Target: a density of 4.78 g/cm³ ± 0.01 g/cm³ for TiC (rock salt). Setting varied: pressure. Method: MEAM, run in LAMMPS. Runs are possible only at the following settings: 0, 2.5, 5 and 10 GPa.

The search starts at 0 GPa, which gives 4.61 g/cm³.

So far the value is too low, and pressure raises the density. Hence the next run uses 2.5 GPa. Result: 4.65 g/cm³.

A straight line through the last two runs reaches the target at about 10.6 GPa. The nearest available setting is 10 GPa, which gives 4.79 g/cm³.

That is within the tolerance. The search stops here, after three runs.